**Adjusting biaxial strain in the (001) plane to set the mean nearest-neighbour distance of B6PN5 (Cm)**

Target: a mean nearest-neighbour distance of 1.489 Å (tolerance 0.001 Å) for B6PN5 (Cm), adjusted through the biaxial strain in the (001) plane. Method: rev-vdW-DF2, VASP. Calculations are available only at -0.8, 0, +0.8 and +1.6 %.

The search starts at +1.6 %, with a result of 1.492 Å. The value obtained so far is too high, and stretching a crystal usually moves its atoms apart. The search therefore moved to +0.8 %, where the result is 1.489 Å. This meets the target within the tolerance, so the search terminates.